# MgCdS2 (P3m1): setting the band gap by way of the thickness of a film with (11-20) faces

Using PBE+D3 in VASP, we look for the thickness of a film with (11-20) faces that brings the band gap of MgCdS2 (P3m1) to 2.59 eV, within 0.01 eV. Before any of this, the structures had been relaxed with a different method, r2SCAN. Now, runs can be done at 6.1, 8.1, 10.2 and 12.2 Å, but not at any other setting.

Beginning at 8.1 Å, the result is 2.53 eV. That's below the target. Since one run can't tell us the direction, we add a run at 6.1 Å, which gives 2.59 eV. That is close enough, and with two runs made the search is finished.